Which of 10 crystals of space group C2/m reaches a formation energy of -0.641 eV/atom? A deviation of up to 0.100 eV/atom is accepted. The candidates are calculated one after the other, using r2SCAN in VASP 6.6.1. Input data: the mean nearest-neighbour distance of each candidate, from earlier calculations.

```json
[
  {"candidate": "AlGaS3", "mean nearest-neighbour distance (Å)": 2.293},
  {"candidate": "Al3WMo2O12", "mean nearest-neighbour distance (Å)": 1.882},
  {"candidate": "Mg3SnPb2Se6", "mean nearest-neighbour distance (Å)": 2.840},
  {"candidate": "HfSi3S8", "mean nearest-neighbour distance (Å)": 2.286},
  {"candidate": "CaBAs", "mean nearest-neighbour distance (Å)": 2.255},
  {"candidate": "VMnAlB2", "mean nearest-neighbour distance (Å)": 2.015},
  {"candidate": "Sc3Al2N5", "mean nearest-neighbour distance (Å)": 2.078},
  {"candidate": "TaW6", "mean nearest-neighbour distance (Å)": 2.735},
  {"candidate": "LiTaO3", "mean nearest-neighbour distance (Å)": 1.986},
  {"candidate": "TaSN", "mean nearest-neighbour distance (Å)": 2.062}
]
```

For crystals of space group C2/m, earlier results link the mean nearest-neighbour distance to the formation energy. A larger mean nearest-neighbour distance mostly means a higher formation energy. Candidates are chosen accordingly. The first calculation is for Al3WMo2O12. The result is -2.684 eV/atom. The last result is too low. A crystal with a larger mean nearest-neighbour distance is next. This is TaW6, with a mean nearest-neighbour distance of 2.735 Å. It gives -0.050 eV/atom. Since the value is too high, HfSi3S8 follows. Its mean nearest-neighbour distance of 2.286 Å is smaller. The calculation gives -0.665 eV/atom. Its value meets the target of -0.641 eV/atom within the tolerance. The search stops with this crystal.